# Tuning the density of AlCu (C2/m) through the biaxial strain in the (001) plane

To find the biaxial strain in the (001) plane at which AlCu (C2/m) has a density of 5.490 g/cm³, within 0.010 g/cm³, a series of PET-OMat-S calculations was run in UPET 0.3.1. Runs can be performed at -2.4, -1.2, 0, +1.2 and +2.4 %, and at no settings in between.

The first run, at 0 %, gives 5.381 g/cm³. At this point the result is too low. It is known that stretching a crystal usually lowers its density. This points the search toward -2.4 %, where the value is 5.513 g/cm³. Since the results at -2.4 % and 0 % bracket the target, -1.2 % is tried next and yields 5.449 g/cm³. Both neighbouring settings, -2.4 % and -1.2 %, miss the tolerance, although the target of 5.490 g/cm³ lies between their results. The search therefore reports -2.4 % as the closest, with 5.513 g/cm³. Interpolating linearly between the two results gives an estimate of about -2.0 %.